Which of 13 crystals that contain vanadium has a density of 6.0 g/cm³, within 0.2 g/cm³? The density is calculated with PBE in VASP, one candidate at a time. Already known for all candidates is the mean atomic mass, listed here:

| candidate | mean atomic mass (u) |
|---|---|
| V2HgP4O14 (P-1) | 30.97 |
| HfVMoSi6 (P2) | 54.88 |
| VMnB2Se6 (R-3) | 60.13 |
| VCrTe3 (R-3) | 97.15 |
| Hf2Ta3V3C8 (Pm) | 71.80 |
| V5CN4 (I4/m) | 32.27 |
| VAlC2 (R3m) | 25.49 |
| VCo2NiSi2 (Pmn2_1) | 47.28 |
| Hf2Ti2VN5 (R3m) | 57.37 |
| V3Fe3Sn2 (P-6m2) | 69.72 |
| TiNbVN3 (C2/m) | 38.96 |
| VSi2B (R3m) | 29.48 |
| V6Cu2CO (P4/mmm) | 46.08 |

For crystals that contain vanadium, mean atomic mass and density mostly rise together in earlier results. A higher mean atomic mass thus points to a higher density. This rule is limited to crystals that contain vanadium. The first candidate is V2HgP4O14. Its density comes out at 4.0 g/cm³. The value falls short. A higher mean atomic mass should help, so VCo2NiSi2 (47.28 u) is next. It gives 6.7 g/cm³. By a linear estimate, the target corresponds to a mean atomic mass of about 43.05 u. Among those left, V6Cu2CO (46.08 u) is closest. The calculation gives 6.3 g/cm³. Too high. Next comes TiNbVN3, whose mean atomic mass is lower at 38.96 u. Its result is 6.6 g/cm³. With TiNbVN3, the value went the wrong way. The mean atomic mass alone does not decide the outcome. We go on. Since the result is too high, the next choice is V5CN4, with a lower mean atomic mass of 32.27 u. The calculation gives 6.1 g/cm³. This is within the tolerance. The search is complete.